# Selection among crystals that contain arsenic by minimum direct gap

The question is which of 14 crystals that contain arsenic has a minimum direct gap of 1.189 eV, within 0.200 eV. The minimum direct gap is calculated for one candidate at a time with HSE06 in the unnamed code. Before these calculations, the structures were relaxed with PBE.

The following table lists the candidates together with the mean atomic mass of each, already known.

| candidate | mean atomic mass (u) |
|---|---|
| AlGaInAs3 (P3m1) | 72.7 |
| GaInAsP (P-4m2) | 72.6 |
| Al2AsP (R3m) | 40.0 |
| Al3GaInAs5 (R3m) | 64.0 |
| GaIn4As5 (I-4m2) | 90.4 |
| AlAs (zinc blende) | 51.0 |
| CaLiAs (P-62m) | 40.6 |
| Mg4As2O9 (P-3c1) | 26.1 |
| BAs (zinc blende) | 42.9 |
| Al2Ga2SbAs3 (R3m) | 67.5 |
| GaInAsP (R3m) | 72.6 |
| InAs (wurtzite) | 94.9 |
| GaInAs2 (R3m) | 83.6 |
| Al2SbAs (P3m1) | 62.7 |

For crystals that contain arsenic, previous calculations indicate that the minimum direct gap is mostly smaller where the mean atomic mass is higher. The candidates are selected on this basis. The first calculation, for GaInAsP (R3m), yields a minimum direct gap of 0.908 eV. Too low a result calls for a lower mean atomic mass. The candidate Al3GaInAs5, at 64.0 u, gives 1.129 eV. This is the crystal that was looked for, and the search stops here.